The question here is which of 10 sheets that contain sulfur has an interlayer binding energy of 0.1698 J/m² to within 0.0050 J/m². We calculate the interlayer binding energy candidate by candidate with LDA, using GPAW.

We start from the layer spacing values of the candidates, which earlier calculations have already provided.

| candidate | form | layer spacing (Å) |
|---|---|---|
| WS2 | parallel, S over a hollow | 6.0590 |
| SnS2 | turned 180°, S over S | 6.5953 |
| HfTeS | turned 180°, Te over Hf | 6.3229 |
| NbS2 | turned 180°, S over a hollow | 5.7114 |
| ZrS2 | turned 180°, S over S | 6.1857 |
| WTeS | turned 180°, S over Te | 7.1608 |
| GeSeS | turned 180°, S over Ge | 5.6890 |
| Ga2SeS | turned 180°, S over Ga | 7.7654 |
| WSeS | turned 180°, S over W | 6.2321 |
| HfSeS | turned 180°, Se over S | 6.4450 |

Among sheets that contain sulfur, a larger layer spacing has mostly gone together with a lower interlayer binding energy in earlier results. This trend guides which candidate we try next.

We begin with HfSeS, whose interlayer binding energy comes out at 0.1020 J/m². Since the value is too low, the next candidate should have a smaller layer spacing. We chose NbS2, with 5.7114 Å, and found 0.3340 J/m². A straight line through the last two results puts the target at a layer spacing of about 6.2306 Å. Of the candidates left, WSeS comes nearest, with 6.2321 Å, and it gives 0.2121 J/m². From a linear estimate based on the last two results, the target corresponds to a layer spacing near 6.4128 Å. The closest remaining candidate is HfTeS (6.3229 Å), which yields 0.1693 J/m². This is close enough to 0.1698 J/m² to satisfy the tolerance, and we take this crystal as the result.